Calculations with PBEsol in VASP 6.6.1 were used to find at which pressure the density of CdSe (wurtzite) came to 6.02 g/cm³, within 0.02 g/cm³. Only the settings 0, 1, 2 and 4 GPa were open to calculation.

The search began at 0 GPa, where the calculation gave 5.62 g/cm³. 1 GPa was tried next and gave 5.73 g/cm³. It had been chosen because the value was too low and because pressure raises the density. The straight line through the two most recent results crossed the target near 3.6 GPa. At 4 GPa, the nearest available setting, the result was 6.01 g/cm³. This was within the tolerance, and the search ended.